The question is which biaxial strain in the (001) plane brings the band gap of Zr3Hf2O10 (I4/mmm) to 3.16 eV, with a tolerance of 0.03 eV. It is answered with PBE calculations in SIESTA 5.4.2. Results can be obtained for 0, +1, +2 and +3 %, and for no setting in between or beyond.

The first run, at 0 %, gives 3.31 eV.
The first run used the setting at one end of the range. Its value was too high. Only settings on one side are left, so +2 % is next. It gives 2.99 eV.
A straight line through the last two runs reaches the target at about +0.9 %. The nearest available setting is +1 %, which gives 3.18 eV.
This meets the target within the tolerance. The search ends after three runs.